# HfTiV2O8 (Pm): finding the biaxial strain in the (010) plane that gives the wanted mean nearest-neighbour distance

Goal for HfTiV2O8 (Pm): find the biaxial strain in the (010) plane that gives a mean nearest-neighbour distance of 1.8344 Å, to within 0.0006 Å. Runs are done in VASP at the PBEsol level. Calculations are limited to 0, +0.8, +1.6 and +2.4 %.

Beginning with 0 %, the value comes out at 1.8229 Å. Stretching a crystal usually moves its atoms apart. With the value too low, that points to +0.8 % as the next setting. Result: 1.8269 Å.

A straight line through the last two runs reaches the target at about +2.30 %. The nearest available setting is +2.4 %, which gives 1.8346 Å. Target reached, and the search ends after three runs.